The question here is at which biaxial strain in the (10-10) plane the volume per atom of CoNiRuSi6 (P3m1) reaches 13.447 Å³, within 0.008 Å³. We answer it with PBEsol calculations in Quantum ESPRESSO. The available settings are 0, +0.5, +1 and +1.5 %, and no others can be run.

The first run, at 0 %, gives 13.352 Å³. The value so far is too low. Since stretching a crystal usually gives it more volume, the next setting to try is +1 %, and it gives 13.453 Å³. With that, the result is inside the tolerance and no further runs are needed. Interpolated between the runs, exactly 13.447 Å³ falls at about +0.941 %.